The search is for one of 12 sheets that contain selenium with an electron affinity of 3.681 eV, give or take 0.050 eV. Each candidate is calculated in turn with HSE06 in VASP. These calculations start from structures that had already been relaxed with another method, LDA.

The table below collects the band gap of each candidate, taken from earlier calculations.

<table>
<tr><th>candidate</th><th>band gap (eV)</th></tr>
<tr><td>Bi2Se3</td><td>1.48</td></tr>
<tr><td>Bi2TeSe2</td><td>1.72</td></tr>
<tr><td>MoSeS</td><td>2.31</td></tr>
<tr><td>ScInSe3</td><td>0.73</td></tr>
<tr><td>Zr2PtSe6</td><td>1.22</td></tr>
<tr><td>Sb2Se3</td><td>0.90</td></tr>
<tr><td>ZrPtSe4</td><td>0.63</td></tr>
<tr><td>MoSe2</td><td>2.22</td></tr>
<tr><td>ZrSe2</td><td>1.01</td></tr>
<tr><td>Zr2PtSnSe8</td><td>0.95</td></tr>
<tr><td>Zr2HfSe6</td><td>1.03</td></tr>
<tr><td>MnSnP2Se6</td><td>1.64</td></tr>
</table>

For sheets that contain selenium, earlier results show that band gap and electron affinity tend to move in opposite directions: a larger band gap mostly means a smaller electron affinity. We use this to pick the next candidate. First up is Zr2PtSe6, and its electron affinity is 4.410 eV. That is too high, so the next pick has a larger band gap: Bi2TeSe2, at 1.72 eV. It gives 4.537 eV. Contrary to the rule of thumb, Bi2TeSe2 takes us further from the target. The band gap is clearly not the whole story, but the search continues. With the result too high, a candidate with a larger band gap is selected, namely MoSeS at 2.31 eV. It yields 3.651 eV. With this result, the search is over: this is the crystal we wanted, found after three runs.